Here, PBE calculations in VASP locate the strain along [001] under uniaxial stress that gives HfTiSi2Ge2 (C2) a density of 7.285 g/cm³ to within 0.007 g/cm³. Runs are possible at -1.6, -0.8, 0, +0.8 and +1.6 % only.

The search begins at 0 %, which yields 7.324 g/cm³. So far the result is too high, and stretching a crystal usually lowers its density. The next run therefore uses +1.6 % and yields 7.253 g/cm³. A straight line through the last two runs reaches the target at about +0.88 %. The nearest available setting is +0.8 %, and it gives 7.288 g/cm³. The value falls within the tolerance of the target, which ends the search.